## The ionisation energy of sheets that contain chlorine compared with a target value

Which of 11 sheets that contain chlorine has an ionisation energy of 8.08 eV, within 0.08 eV? The ionisation energy is calculated for one candidate at a time, with HSE06@PBE in GPAW. All calculations were performed on structures previously relaxed with r2SCAN+D3(BJ). The following table lists the candidates together with their band gap, taken from earlier calculations.

| candidate | form | band gap (eV) |
|---|---|---|
| MgCd2Cl6 | 3 layers | 5.249 |
| AgBiCl2O | single layer | 2.576 |
| Zn3CdCl8 | single layer | 5.743 |
| Bi2BrClO2 | 2 layers | 3.333 |
| Cd2I3Cl | 3 layers | 2.891 |
| YCl3 | single layer | 6.639 |
| Mg3ICl5 | single layer | 6.149 |
| CdCl2 | turned 180°, Cl over Cl | 5.150 |
| AlCl3 | 2 layers | 6.880 |
| Cd3Br4Cl2 | 2 layers | 4.340 |
| AlClO | 3 layers | 7.459 |

In the earlier results for sheets that contain chlorine, the ionisation energy was mostly higher for crystals whose band gap is larger. This trend guided the order in which candidates were examined.

The search begins with MgCd2Cl6, which gives 8.86 eV. The last value lies above the target. Moving to a smaller band gap, Cd3Br4Cl2 (4.340 eV) is calculated, and 8.12 eV is obtained. The target 8.08 eV is thereby met, so this crystal was taken as the one looked for.